# Screening crystals that contain antimony for a chosen mean nearest-neighbour distance

Let's find a crystal among 12 crystals that contain antimony whose mean nearest-neighbour distance is 2.801 Å, within 0.030 Å. We run VASP with r2SCAN on one candidate at a time. For every candidate we already know the mean atomic mass, listed below.

```
candidate              mean atomic mass (u)
SnBiSbTe4 (I-4m2)                     137.1
InBiSb (P6_3/mmc)                     148.5
AlGa5Sb4As2 (Cm)                       84.4
AlGa2InSb4 (Cm)                        96.0
Al4Sb3P (Cmmm)                         63.0
LaPtSb (half-Heusler)                 151.9
In5Sb2P3 (Cm)                          91.1
CsRbSb2O6 (Fm-3m)                      55.8
Ga2InSb2P (I-4m2)                      88.1
Ge2BiSbTe5 (Cm)                       123.8
Ba2AuSb (Heusler)                     148.3
Ga4GeSb2Te (Fmm2)                      90.3
```

Earlier results give a useful rule for crystals that contain antimony: where the mean atomic mass is higher, the mean nearest-neighbour distance is mostly larger as well. We let this guide the choice.

The first candidate is Ba2AuSb, which gives 3.579 Å. Too high. AlGa5Sb4As2, whose mean atomic mass is 84.4 u, is lower in mean atomic mass and gives 2.542 Å. From the last two results, a straight line says we need a mean atomic mass of roughly 100.4 u. Among the remaining crystals, AlGa2InSb4 is nearest with 96.0 u. Its result is 2.677 Å. As the result falls short of the target, Ge2BiSbTe5, with a higher mean atomic mass of 123.8 u, is calculated next and gives 2.818 Å. This is the one, so we stop the search here.